Finding a crystal with a chosen density among crystals of space group I-42d

The question is which of 11 crystals of space group I-42d reaches a density of 3.62 g/cm³, to within 0.10 g/cm³. Each candidate is calculated in turn using MS-B86bl in VASP 6.6.1.

The following table gives the known mean atomic mass of each candidate.

| candidate | mean atomic mass (u) |
|---|---|
| MgGeP2 | 39.7 |
| LiAlS2 | 24.5 |
| GePbP2 | 85.4 |
| SiSnAs2 | 74.2 |
| LiAlSe2 | 48.0 |
| MgSiAs2 | 50.6 |
| SiPbAs2 | 96.3 |
| LiAlTe2 | 72.3 |
| CaSiAs2 | 54.5 |
| ZnSiAs2 | 60.8 |
| LiAlO2 | 16.5 |

Earlier results for crystals of space group I-42d show that those with a higher mean atomic mass mostly have a higher density. This was used to guide the choice of the next candidate.

The first calculation, for ZnSiAs2, gives 4.64 g/cm³. Since the value is too high, the next candidate is MgGeP2, with a lower mean atomic mass of 39.7 u. Its result is 2.94 g/cm³. A straight line through the last two results suggests a mean atomic mass near 48.1 u. Of those remaining, LiAlSe2 (48.0 u) is closest, and it gives 3.33 g/cm³. The last two results give a linear estimate of about 54.2 u for the mean atomic mass. Among the candidates left, CaSiAs2 is closest with 54.5 u, and its result is 3.64 g/cm³. This crystal is therefore the one the search was looking for.